The question is which pressure brings the lattice parameter a of KLaTiO4 (P4/nmm) to 3.8166 Å, within 0.0030 Å. Each run uses PET-OMat-S in UPET. Available settings for runs: 0, 2.5, 5 and 7.5 GPa, and none in between.

At 0 GPa, the result is 3.8622 Å.

The current value is too high. As pressure usually shortens the lattice parameters, the search steps to 5 GPa and obtains 3.8151 Å. This is within tolerance of the target, 3.8166 Å, and the search ends after two runs.